**Matching a wanted formation energy within crystals that contain copper**

PBEsol calculations in GPAW, one candidate at a time, are used to find which of 14 crystals that contain copper has a formation energy of -1.716 eV/atom to within 0.070 eV/atom. Candidates with their known mean atomic mass:

| candidate | mean atomic mass (u) |
|---|---|
| Al5CoCu3 (P2/m) | 43 |
| ZrCuTeO6 (P4_2nm) | 42 |
| Ni4CuAuSn2 (Amm2) | 92 |
| Cu5AuCl6 (P3m1) | 61 |
| NiCu2Sn (F-43m) | 76 |
| CuAsTe2 (P-4m2) | 98 |
| Ta2Al8NiCu (P4/mmm) | 58 |
| KMnCu3S4 (P-43m) | 46 |
| AlCu2Ru (P-3m1) | 64 |
| CuAgPdSn (Pmm2) | 99 |
| InCuSe2 (I4_1/amd) | 84 |
| Mn3CuF8 (P-42m) | 32 |
| AlNiCu (I4mm) | 50 |
| NiCu3 (Cu3Au type) | 62 |

Among crystals that contain copper, a higher mean atomic mass has mostly gone with a higher formation energy in earlier results. The search uses this to pick candidates. Starting with CuAgPdSn: -0.179 eV/atom. Too high, so a crystal with a lower mean atomic mass is next: KMnCu3S4 (mean atomic mass 46 u). It gives -0.443 eV/atom. The result is too high. Moving to a lower mean atomic mass, Mn3CuF8 at 32 u gives -1.953 eV/atom. A linear estimate puts the target at a mean atomic mass of about 34 u. ZrCuTeO6 comes nearest with 42 u and yields -1.726 eV/atom. The result is close enough to -1.716 eV/atom, and the search ends with this crystal.